**Targeting a given shear modulus within crystals of 5 elements**

Which of 11 crystals of 5 elements has a shear modulus of 38.9 GPa within 2.0 GPa? To answer this, the shear modulus was calculated candidate by candidate using MACE-MPA-0 in MACE 0.3.16.

Earlier calculations give the following values of the formation energy for the candidates.

| candidate | formation energy (eV/atom) |
|---|---|
| KLaZrTiO6 (P2/m) | -3.199 |
| BaNaNbSnO6 (F-43m) | -2.446 |
| AlGaIn3As3N2 (Cm) | -0.208 |
| MgZnCd2SO3 (Pm) | -1.350 |
| YMn6SiGe2Sn3 (P-6m2) | -0.259 |
| MgHfZnSiO6 (R3) | -2.760 |
| Zr3Si4SnS2O14 (Pm) | -2.638 |
| LaTiAlPbO6 (P4/nmm) | -2.918 |
| Pd2PtIrSi2Ge2 (Pm) | -0.524 |
| BaSrZrRuO6 (Pmmm) | -2.630 |
| Ni2PdPtRu2Si3 (Amm2) | -0.544 |

Within crystals of 5 elements, earlier results link a higher formation energy to a lower shear modulus in most cases. The candidates were chosen on this basis.

The first candidate is AlGaIn3As3N2, with a shear modulus of 27.2 GPa. Too low. Moving to a lower formation energy, the next candidate is Ni2PdPtRu2Si3 (-0.544 eV/atom), which yields 73.5 GPa. The linear estimate from the last two results is a formation energy of about -0.293 eV/atom. The closest remaining candidate is YMn6SiGe2Sn3, with -0.259 eV/atom, and it yields 71.8 GPa. The search ended without a match. From the results obtained and the selection rule, the target crystal is expected to have a formation energy between -0.259 eV/atom and -0.208 eV/atom, but none of the untried candidates falls in this interval. The closest value was obtained for AlGaIn3As3N2, at 27.2 GPa.